Our task is to find the strain along [0001] under uniaxial stress at which ThBi (R-3m) has a Fermi velocity of 5.51 ×10⁵ m/s, within 0.05 ×10⁵ m/s. Calculations with OFR2, run in VASP 6.6.1, will answer it. The choice is restricted to -2, -1, 0, +1 and +2 %, since these are the only settings at which a run can be made.

We begin at -1 % and obtain 4.98 ×10⁵ m/s.

This is too low, and a single run does not tell us which way to go. A second run at 0 % gives 5.23 ×10⁵ m/s.

A linear estimate from the last two runs puts the target near +1.1 %. The nearest setting we can use is +1 %, and it gives 5.51 ×10⁵ m/s.

The run at +1 %, with 5.51 ×10⁵ m/s, meets the target, and we stop after three runs.